Here we search 14 crystals of space group I4/mmm for one with a mean nearest-neighbour distance of 2.59 Å, accepting a deviation of 0.04 Å. The calculations, made one candidate at a time, use PBEsol in VASP.

We already know the mean atomic mass of all candidates. It is listed below.

| candidate | mean atomic mass (u) |
|---|---|
| TiBe12 | 12 |
| CaRu2As2 | 78 |
| Rb2HgO2 | 81 |
| CrRe2MoO12 | 45 |
| Al2Fe | 37 |
| Sr2ZrO4 | 47 |
| Cs2BaSnBr2Cl4 | 82 |
| Ca2ZnN2 | 35 |
| CoNi3 | 59 |
| Al3Cu2 | 42 |
| Ba2MnIn2O6 | 60 |
| YAu2 | 161 |
| NiPd2Si6 | 49 |
| RbFe2As2 | 69 |

To choose among the candidates, we can draw on earlier results for crystals of space group I4/mmm. In these, crystals with a higher mean atomic mass mostly have a larger mean nearest-neighbour distance. Our starting candidate is Ba2MnIn2O6, whose mean nearest-neighbour distance is found to be 2.14 Å. Since the value is too low, the next candidate should have a higher mean atomic mass. We take Cs2BaSnBr2Cl4 (82 u) and find 3.07 Å. Assuming a straight line through the two most recent points, the target should correspond to a mean atomic mass of about 71 u. We therefore calculate RbFe2As2, whose mean atomic mass of 69 u is closest, and obtain 2.54 Å. A straight line through the last two results places the target at a mean atomic mass of about 70 u. Of the remaining candidates, CaRu2As2 comes nearest, with 78 u, and it gives 2.57 Å. This crystal meets the target within the tolerance, which concludes the search.